The task is to find the share of W replaced by Ag at which W (bcc) has a volume per atom of 16.533 Å³, to within 0.060 Å³, using calculations with vdW-DF-cx in SIESTA. Keep in mind that runs are available only at 0, 25, 50, 75 and 100 %, so the answer has to be one of these values.

We begin with a run at 0 %, which gives 15.886 Å³. Run one took an extreme setting and fell short. Settings on one side are all that is left. Trying 25 % gives 16.147 Å³. Since the last step helped but fell short, we take a further step to 50 %. The result is 16.242 Å³. That moved us towards the target without reaching it, so the next run is further on, at 100 %. It gives 17.126 Å³. The linear estimate based on the last two runs is about 66 %. Since 75 % is the nearest setting we have, we run there and find 16.505 Å³. This lies within the tolerance of the target, so the search ends here.